What share of Pd replaced by Ni brings the lattice parameter a of La2Zn3Pd4Ge3 (P6/mmm) to 5.39 Å, within 0.01 Å? This was settled by calculations with PET-OMat-S, using UPET. No runs can be made at settings other than 0, 25, 50, 75 and 100 %.

First, a run at 50 % was made, giving 5.41 Å. Too high a value was obtained, and one run does not show which way to go. A second run at 100 % gave 5.36 Å.

By a linear estimate through the last two runs, about 70 % would be needed. At 75 %, the nearest setting available, 5.39 Å was obtained. This agrees with the target of 5.39 Å within the tolerance. In total, three runs were made.